Which of 9 crystals that contain aluminium reaches a mean nearest-neighbour distance of 2.650 Å within 0.020 Å? We answer this by calculating each candidate in turn with LDA in SIESTA 5.4.2. For every candidate, we know the mean atomic mass in advance, as the table shows.

| candidate | structure | mean atomic mass (u) |
|---|---|---|
| AlInSbP | R3m | 73.63 |
| Ti3Ta3Al2C4 | P-3m1 | 65.70 |
| Al2GaBSb2As2 | Cm | 65.98 |
| Al3Ni2Ru | P4/mmm | 49.90 |
| AlBAs2 | P-4m2 | 46.91 |
| Sc3AlN4 | R-3m | 27.23 |
| Sr2NbAlO6 | Fm-3m | 39.11 |
| Al2CuAg | P2/m | 56.34 |
| Mn2AlAu | P4/mmm | 83.46 |

Among crystals that contain aluminium, a higher mean atomic mass mostly goes with a larger mean nearest-neighbour distance, according to earlier results. The search uses this to pick the next candidate.

The search starts with AlBAs2 and yields 2.211 Å.

The value falls short, so we move to Mn2AlAu, with a higher mean atomic mass of 83.46 u. It returns 2.630 Å.

It is the crystal the search is after, so no further candidate is checked.